The search ran over 8 crystals that contain aluminium, looking for a refractive index of 2.70 within 0.02. Candidates were calculated one after another with HLE16 in VASP 6.6.1. The structures we used had already been relaxed with r2SCAN, a different method from the one used here.

The table below gave the band gap for every candidate, taken from earlier calculations.

```
candidate	band gap (eV)
AlAgTe2 (I-42d)	1.9
AlIn3O6 (R3)	2.7
AlGaCu2Te2Se2 (C2)	1.4
AlAgSe2 (I-42d)	2.5
Al6SbAsP4 (C222)	2.2
Al2Ga3InN6 (P-4m2)	2.2
ScAl2Ga3N6 (P-4m2)	3.1
YAl2Ga3N6 (P-4m2)	2.5
```

For crystals that contain aluminium, earlier results suggested that when the band gap was larger, the refractive index was mostly lower. That steered the choice.

We started with ScAl2Ga3N6, which gave 2.23.

Since the result was below the target, we moved to a smaller band gap and took Al6SbAsP4 (2.2 eV), which gave 2.71.

So this was the crystal we had been looking for.